Calculations with PBEsol, run in VASP, are used here to find the pressure that brings the lattice parameter a of Ga4SbAsP2 (I-4) to 5.6264 Å within 0.0050 Å. The calculations can only be run at a fixed set of settings: 0, 1.5, 3 and 4.5 GPa.

The search opens at 0 GPa, with a result of 5.6634 Å. It is well established that pressure usually shortens the lattice parameters. Given that the current value is too high, 1.5 GPa is the natural next choice, and it yields 5.6259 Å. That is within the tolerance, so the search ends after two runs.